Screening crystals of space group I-4 by formation energy

Which of 9 crystals of space group I-4 has a formation energy of -0.413 eV/atom, within 0.090 eV/atom? I calculated the formation energy for one candidate at a time, using SevenNet-l3i5 in SevenNet.

For each candidate, the volume per atom is known from previous calculations:

```
candidate	volume per atom (Å³)
GaInCu2Te4	29.7
BaSrHfSnO6	14.3
GeSnO4	19.9
In2CdSe4	30.5
YGaIn2N4	15.4
Sc2CdTe4	37.7
MgCdPb2Sb4	38.6
LiSiBO4	9.8
AlTlCdTe4	35.7
```

The choice of candidates rests on earlier results for crystals of space group I-4: those with a larger volume per atom mostly have a higher formation energy.

1. I started with In2CdSe4. Its formation energy comes out as -0.587 eV/atom.
2. The value is too low, so a larger volume per atom is needed. AlTlCdTe4, at 35.7 Å³, gives -0.349 eV/atom.

So this crystal is the one that was wanted, and no further candidates need to be checked.